**Searching among crystals that contain platinum for a target density**

This section seeks, among 11 crystals that contain platinum, one whose density is 11.4 g/cm³ within 0.2 g/cm³. Each candidate is calculated in turn with PET-OMat-S in UPET 0.3.1. Listed below is the mean atomic mass of each candidate, which is already known.

\begin{tabular}{lrr}
\hline
candidate & structure & mean atomic mass (u) \\
\hline
CrPdPt3 & Cm & 148.73 \\
Zr2PtSnS8 & C2/c & 62.73 \\
NiPtSi2 & P4mm & 77.49 \\
Ni3Pt & C2/m & 92.79 \\
Al3Cu2Pt & P4/mmm & 67.19 \\
TiPt2Mo5 & P-4m2 & 114.72 \\
Co3Ni4Pt & P2/m & 75.83 \\
Al3Pt & P6\_3/mmc & 69.01 \\
MnFe2Ni4Pt & Pmm2 & 74.56 \\
Pt2SiGe & Pmma & 122.72 \\
Al2GaPtRu2 & Cmmm & 86.82 \\
\hline
\end{tabular}

For crystals that contain platinum, earlier results indicate that a higher mean atomic mass usually comes with a higher density. The search uses this as a guide. A first calculation for NiPtSi2 yields 9.7 g/cm³. The result is too low, so the next candidate should have a higher mean atomic mass: Ni3Pt, at 92.79 u, which gives 12.7 g/cm³. From a straight line through the last two points, a mean atomic mass of about 86.16 u should meet the target. The nearest candidate left is Al2GaPtRu2, at 86.82 u, giving 10.3 g/cm³. After three runs, the search ends without a match. Going by the results so far and the rule that guided the search, the wanted crystal should have a mean atomic mass between 86.82 u and 92.79 u, yet none of the untried candidates falls in that range. The closest result was that of Al2GaPtRu2, with 10.3 g/cm³.